# The pressure at which Si3Ge (C2/m) reaches a target lattice parameter c

At which pressure does the lattice parameter c of Si3Ge (C2/m) come to 6.672 Å, within 0.004 Å? Calculations with r2SCAN in VASP are used to answer this. Calculations are available only at the following settings: 0, 1, 2, 3 and 4 GPa.

The first setting tried is 0 GPa, and the value there is 6.721 Å. Because pressure usually shortens the lattice parameters, a value that is too high points the search towards 1 GPa, where the result is 6.697 Å. A linear estimate based on the last two runs gives about 2.0 GPa. Taking the nearest available setting, 2 GPa, the result is 6.674 Å. As this falls within the tolerance, the search is complete.